This search concerns TaCu3Se4 (P-43m) and its static permittivity. The target is 7.65, with a tolerance of 0.05. The setting to vary is the share of Se replaced by S, and the runs use PBEsol in the unnamed plane-wave code. Calculations are available only at 0, 25, 50, 75 and 100 %.

The search starts at 75 %. The result is 7.00. The value so far is too low. The direction of change is not yet known. A run at 50 % is made to find it. It gives 7.27. By a linear estimate, the target lies at about 15 %. We take the nearest available setting, 25 %. The result is 7.52. The last step went the right way but not far enough. The next run is at 0 %, further on. It gives 7.75. Between 0 % and 25 % the result passes the target of 7.65. Neither of these neighbouring settings lands within the tolerance. There is no further setting between them. The closest is 0 %, giving 7.75. Linear interpolation places the target at about 11 %.